Search for a target effective electron mass among crystals of three elements

The aim is to find which of 14 crystals of three elements has an effective electron mass of 0.21 mₑ, within 0.02 mₑ. The effective electron mass is calculated with r2SCAN in VASP, one candidate at a time. Before these calculations, the structures had been relaxed with r2SCAN+rVV10. From earlier calculations, the band gap is known for every candidate. The values are shown below.

```
candidate         band gap (eV)
MoTe4Br (P-1)              0.97
SiSnC2 (P-6m2)             0.68
Lu2Ge2O5 (P-3m1)           0.77
Pb2OF2 (C2/m)              3.16
CdSn5S6 (Pm)               0.73
Y2Ge2Te5 (P-3m1)           1.02
MoTeSe (Cm)                0.81
ZnPbS2 (P3m1)              1.00
Ge3Sn5O8 (P4mm)            0.32
MgSnO2 (P4/nmm)            2.30
HgPbS2 (P3m1)              1.00
PbSnS2 (P3m1)              0.93
ZnSnO2 (P4mm)              1.78
Ge3Te2Se (P3m1)            0.58
```

Earlier results for crystals of three elements indicate that the band gap and the effective electron mass mostly rise together. Candidates with a larger band gap are therefore expected to have a larger effective electron mass.

The first calculation is made for MoTe4Br and yields 0.44 mₑ.

The result lies above the target, so the search turns to Ge3Te2Se, whose band gap of 0.58 eV is smaller. Its calculated value is 0.21 mₑ.

This is close enough to the target of 0.21 mₑ, and the search among the crystals ends here.